Target: a volume per atom of 10.197 Å³, within 0.500 Å³, among 11 crystals that contain silicon. Method: r2SCAN in the unnamed code, one candidate per run. Known values of the mean atomic mass for the candidates are as follows.

```
candidate     structure  mean atomic mass (u)
NiSi          CsCl type                 43.39
Si2Sn      antifluorite                 58.29
ZrSi3O8            Pmm2                 25.29
ZrSiO4         I4_1/amd                 30.55
WSi2               Pnnm                 80.00
ZrSi2              Cmcm                 49.13
HfSiO4            P-4m2                 45.10
FeSi              P2_13                 41.97
SiSn2             P-3m1                 88.50
NbSi2            P6_222                 49.69
Si3N4            P6_3/m                 20.04
```

Among crystals that contain silicon, a higher mean atomic mass has mostly gone together with a larger volume per atom in earlier results. The search uses this as a guide. We start with Si2Sn. Its volume per atom comes out as 23.075 Å³. Since the value is too high, the next crystal should have a lower mean atomic mass. The choice is Si3N4, at 20.04 u, and it yields 10.389 Å³. This crystal is the one that was looked for, so the search ends here.